Among 11 crystals of space group P-3m1, which one reaches a mean nearest-neighbour distance of 3.3476 Å within 0.0300 Å? PBEsol calculations in ABINIT test one candidate at a time. The mean atomic mass of each candidate is already known:

```json
[
  {"candidate": "Sr2CaBi2", "mean atomic mass (u)": 126.66},
  {"candidate": "CaMg2Sb2", "mean atomic mass (u)": 66.44},
  {"candidate": "ZrHf2C3", "mean atomic mass (u)": 80.71},
  {"candidate": "ZrTi2Os3", "mean atomic mass (u)": 126.27},
  {"candidate": "Zr2HfS6", "mean atomic mass (u)": 61.48},
  {"candidate": "KLiNb2Se4", "mean atomic mass (u)": 68.47},
  {"candidate": "YAl5N6", "mean atomic mass (u)": 25.65},
  {"candidate": "Mg3AsP", "mean atomic mass (u)": 35.76},
  {"candidate": "Ta2VC3", "mean atomic mass (u)": 74.81},
  {"candidate": "Sr3ZrTi2O9", "mean atomic mass (u)": 39.59},
  {"candidate": "Mg3P2", "mean atomic mass (u)": 26.97}
]
```

For crystals of space group P-3m1, earlier results link a higher mean atomic mass to a larger mean nearest-neighbour distance in most cases. The choice of the next candidate follows this trend.

The first candidate is Mg3AsP, with a mean nearest-neighbour distance of 2.6229 Å.

To raise the result, a crystal with a higher mean atomic mass is taken: Sr2CaBi2 (126.66 u). Its result is 3.3283 Å.

This is the crystal that was looked for, and the search stops here.